Calculations with MACE-MPA-0 in MACE were used to find at which strain along [1-100] under uniaxial stress the volume per atom of ZnCoTe2 (R3m) came to 26.464 Å³, within 0.020 Å³. The runs were restricted to the following settings: -3, -1.5, 0 and +1.5 %.

Starting at 0 %, the calculation returned 26.609 Å³. The value so far was too high. Since stretching a crystal usually gives it more volume, the next run used -3 %, which gave 26.321 Å³. A linear estimate from the last two runs gave about -1.5 %, and the calculation was therefore made at -1.5 %, the nearest setting, yielding 26.470 Å³. This lay within the tolerance, and no further settings were tried.